The aim is to identify the strain along [110] under uniaxial stress for which the volume per atom of Ti2N (rutile) equals 12.23 Å³ to within 0.01 Å³. This is addressed by calculations with the unnamed code at the r2SCAN level. The set of settings for which runs are possible is limited to -1.5, -0.75, 0, +0.75 and +1.5 %.

The initial run is performed at -1.5 % and gives 12.16 Å³.

Because stretching a crystal usually gives it more volume, and the current value is too low, the search was moved to 0 %. There, 12.27 Å³ was obtained.

A straight line through the last two results reaches the target at about -0.55 %. The nearest available setting, -0.75 %, gives 12.21 Å³.

The target of 12.23 Å³ lies between the results for -0.75 % and 0 %, which are neighbouring settings, but neither result is within the tolerance. The closest is -0.75 %, with 12.21 Å³. Linear interpolation between the two results reaches the target at about -0.50 %.

For reference, the full sequence of runs is provided in the table that follows.

| strain (%) | volume per atom (Å³) |
|---|---|
| -1.5 | 12.16 |
| 0 | 12.27 |
| -0.75 | 12.21 |